The question is which of 9 crystals that contain zinc reaches an effective hole mass of 2.21 mₑ, with a tolerance of 0.01 mₑ. Candidates are calculated individually with PBE in GPAW with local orbitals. The calculations use geometries relaxed earlier with PBEsol. The table lists the minimum direct gap of each candidate, taken from earlier calculations.

```
candidate	structure	minimum direct gap (eV)
Zn4TeSe3	Cm	0.962
Mg3Zn2CdTe6	P3m1	1.207
Mg3Zn2CdSe6	P3m1	1.311
ZnGa2Se4	I-4	1.585
CaZnC2O6	R-3	4.990
MgZn2S3	Imm2	2.532
MgZn5O6	Cm	1.136
MgZnSe2	P3m1	1.690
Mg2ZnCdS4	Pm	2.109
```

To steer the search, the trend from earlier results for crystals that contain zinc is used. Where the minimum direct gap is larger, the effective hole mass is mostly larger as well. MgZnSe2 is calculated first and gives 0.39 mₑ. Since the value is below the target, a crystal with a larger minimum direct gap is chosen next. This is CaZnC2O6 (4.990 eV), which gives 2.21 mₑ. This crystal meets the target, which ends the search.